Runs with Stillinger-Weber in LAMMPS are used to determine the strain along [0001] under uniaxial stress at which Cd4Te2SeS (P3m1) has a uniaxial stress of -0.710 GPa, within 0.100 GPa. Results can only be obtained for -2, -1, +1 and +2 %.

The search begins at +2 %, which gives 1.480 GPa. At this stage the result is too high. It is known that more stretching needs more tensile stress, so the search moved to +1 %, which gave 0.744 GPa.

A linear estimate from the last two runs puts the target at roughly -1.0 %. The closest setting available is -1 %, and it gives -0.757 GPa. As this is within the tolerance around the target, the search ends.